## Screening crystals that contain aluminium for minimum direct gap

Among 10 crystals that contain aluminium, the one sought has a minimum direct gap of 5.9 eV, allowing 0.1 eV. Its minimum direct gap is obtained candidate by candidate with LDA in FLEUR. Relaxed structures served as input, obtained beforehand with r2SCAN.

Each candidate's mean atomic mass, known beforehand, is given in the following table.

```
candidate          mean atomic mass (u)
GaAlN2 (I-42d)                    31.18
AlSbAs2 (Pmn2_1)                  74.65
YAlO3 (R32)                       32.78
ScAl2InN4 (P4mm)                  33.72
Y2AlIn3N6 (Cm)                    52.77
AlN (rock salt)                   20.49
GaAlSb2 (P-4m2)                   85.06
AlIn2P3 (P3m1)                    58.26
ScAl2GaO6 (P-3m1)                 26.46
LaAlO3 (I4/mcm)                   42.78
```

Within crystals that contain aluminium, earlier results link a higher mean atomic mass to a smaller minimum direct gap in most cases, which guides the choice of candidates.

1. The first candidate is GaAlN2, with a minimum direct gap of 2.9 eV.
2. Since the result falls short of the target, AlN follows, its mean atomic mass being lower at 20.49 u. The result is 5.9 eV.

Here the crystal that was looked for is found, and no further candidates are needed.